The task is to identify which of 8 crystals that contain germanium has a longitudinal speed of sound of 10.33 km/s, within 0.10 km/s. The longitudinal speed of sound is calculated for one candidate at a time with rigid-ion Morse in LAMMPS. Earlier calculations provide the volume per atom for each candidate. These values are given in the following table.

```
candidate    structure  volume per atom (Å³)
Mg2ZrGeO6           R3                  10.9
Ba2GeSnO6       P4/mmm                  13.0
Si3GeO8           P2/m                   8.6
SiGeO4            Cmmm                   8.9
Zn4SiGe3O12         R3                   9.3
SiGeSn2O8         Pmmm                  10.4
ZnGe2O5           Cmcm                  10.6
ZrGeO4        I4_1/amd                  11.8
```

Within crystals that contain germanium, earlier results show a lower longitudinal speed of sound for most of those with a larger volume per atom. This serves as a guide in choosing among the candidates.

The initial candidate is SiGeSn2O8, which gives 8.14 km/s.

The result lies below the target, so Si3GeO8 is taken next because of its smaller volume per atom of 8.6 Å³. It gives 10.37 km/s.

This is the crystal that was sought, and the search ends.